Here is how I searched 11 crystals that contain selenium for a minimum direct gap of 0.934 eV, to within 0.070 eV. Each candidate was calculated separately with HSE06 in VASP. The table below lists the formation energy of each candidate, which I took from earlier calculations.

```
candidate,structure,formation energy (eV/atom)
ZnSe,R3m,-0.87
AlHgSbSe,R3m,-0.39
ZnAlAsSe,R3m,-0.75
In2TeSe,Fmmm,-0.44
MgSn2SeS2,I4/mmm,-0.69
AlGa3Ag4Se8,C2,-0.63
LaAlSe3,R-3c,-1.51
MgZnPbSe3,P3m1,-0.84
BaAgSeF,P4/nmm,-2.23
Al2CuAuSe4,I-4,-0.71
MgSnPbSe3,P3m1,-0.76
```

Among crystals that contain selenium, a higher formation energy has mostly gone with a smaller minimum direct gap in earlier results. I let that steer which candidate to try. The first crystal I calculated was MgSnPbSe3, which gave 0.663 eV. As the last result was too low, the search moved to a lower formation energy and took ZnSe (-0.87 eV/atom), giving 2.384 eV. The result exceeded the target, and a candidate with a higher formation energy was chosen, MgZnPbSe3 at -0.84 eV/atom. This gave 2.111 eV. After three runs, I have to stop the search without a match. Going by the results so far and the rule I used to pick candidates, the crystal we want should have a formation energy between -0.84 eV/atom and -0.76 eV/atom, but none of the candidates I haven't tried yet falls in that range. The closest I got was MgSnPbSe3's, at 0.663 eV.